## Matching a target density within crystals of space group P-6 that contain nitrogen

Which of these 11 crystals of space group P-6 that contain nitrogen has a density of 11.1 g/cm³, within 0.2 g/cm³? I calculate the density one candidate at a time, with PBEsol in VASP.

The table gives the known mean atomic mass of every candidate.

| candidate | mean atomic mass (u) |
|---|---|
| Ba3Sr3Co2N6 | 62.6 |
| HfMoN2 | 75.6 |
| Na3Ga2In3N6 | 45.5 |
| ZrCrN2 | 42.8 |
| ZrNbN2 | 53.0 |
| ZrMoN2 | 53.8 |
| TaMoN2 | 76.2 |
| ZrWN2 | 75.8 |
| NbAlN2 | 37.0 |
| TiTaNbN3 | 60.6 |
| Hf2Ti3CrN6 | 53.1 |

Among crystals of space group P-6 that contain nitrogen, a higher mean atomic mass has mostly gone with a higher density in earlier results. This guides my choice.

1. ZrMoN2 comes first. It gives 7.8 g/cm³.
2. Too low a result was obtained, and the next candidate, HfMoN2, was picked for its higher mean atomic mass of 75.6 u. Its result is 11.0 g/cm³.

This crystal meets the target. Done after two runs.